Searching crystals of three elements for a chosen effective hole mass

Which of 11 crystals of three elements has an effective hole mass of 1.903 mₑ, within 0.060 mₑ? We calculate the effective hole mass for one candidate at a time, with vdW-DF-cx in SIESTA 5.4.2. For each candidate, earlier calculations provide the band gap. The following table collects them.

```
candidate	band gap (eV)
NbBiO4 (Cmmm)	1.458
HfPtSi (half-Heusler)	1.315
KPbCl3 (cubic perovskite)	1.880
MgZn2O3 (Imm2)	1.571
MgGeAs2 (Pna2_1)	0.607
ZnSn3O4 (P4mm)	0.836
ScCu3Se3 (R-3)	0.955
MgGeP2 (I-42d)	1.459
Mg3Zn2O5 (R-3m)	2.848
ScSbO3 (R3m)	2.802
K2NaCl3 (I4/mmm)	5.136
```

For crystals of three elements, earlier results link band gap and effective hole mass. Where the band gap is larger, the effective hole mass is mostly larger too. This helps us pick candidates. We begin with MgGeAs2 and obtain 0.154 mₑ. Too low. We need a larger band gap, so we take Mg3Zn2O5 (2.848 eV). It gives 1.114 mₑ. The straight line through the last two results reaches the target at a band gap of about 4.690 eV, and K2NaCl3 (5.136 eV) is closest among those left. It gives 1.905 mₑ. The result is close enough to 1.903 mₑ, and the search stops here.